### Tuning the in-plane stress of CoNi3Pt2Si6 (P4mm) by means of the biaxial strain in the (001) plane

This workflow searches for the biaxial strain in the (001) plane that brings the in-plane stress of CoNi3Pt2Si6 (P4mm) to 1.5 GPa (tolerance 0.3 GPa). Each run is a PBEsol calculation in VASP. No intermediate settings are available, as runs are limited to -1, -0.5, +0.5 and +1 %.

The first run, at −0.5 %, gives −1.6 GPa. Because more stretching needs more tensile stress and the current value is too low, the workflow selects +1 % as the next setting. It returns 3.2 GPa.

A linear estimate from the last two results puts the target at roughly +0.47 %, so the next run is at +0.5 %. It gives 1.6 GPa. The result is close enough to 1.5 GPa, and the search stops here after three runs.

Each run discussed in this section appears in the table below, listed in the order in which it was made.

```
strain (%),in-plane stress (GPa)
-0.5,-1.6
1,3.2
0.5,1.6
```